Locating a crystal with a given electron affinity among films that contain lead

An electron affinity of 3.62 eV is wanted, within 0.03 eV. The candidates are 11 films that contain lead. Each is calculated in turn, with PBE in CP2K. A separate method, PBEsol, was used earlier to relax the structures. For each candidate, band gap has already been calculated. The results are given in the table.

```
candidate          crystal structure    film  band gap (eV)
PbI2(001)                     rutile  11.8 Å          1.862
CdPb3Te4(11-20)                 R-3m   9.0 Å          0.761
ZnPbPF(100)                   P4/nmm   7.9 Å          1.232
Pb5TeSe2S2(11-20)               R-3m   4.3 Å          1.495
Pb2SeS(10-10)                   R-3m   3.7 Å          0.587
SrPbF4(11-20)                   R-3m   8.3 Å          4.809
Pb5Te4Se(110)                 I4/mmm  12.8 Å          0.817
CdPbSeS(11-20)                   R3m  10.4 Å          1.546
Sn4PbSe5(110)                 I4/mmm   9.0 Å          0.219
PbS2(100)                     I4/mcm  12.1 Å          0.297
Pb5TeSe4(100)                   C2/m   6.3 Å          0.527
```

The choice is guided by earlier results for films that contain lead. In these, a larger band gap mostly went with a smaller electron affinity.

The search begins with Pb5Te4Se(110). It gives 3.42 eV.

Too low a value is found. Next comes Pb5TeSe4(100), whose band gap is smaller, at 0.527 eV. The result is 3.97 eV.

By a linear estimate, a band gap of about 0.712 eV is needed. The closest remaining candidate is CdPb3Te4(11-20) (0.761 eV). The result is 3.59 eV.

The target of 3.62 eV is met by this crystal. The search stops here.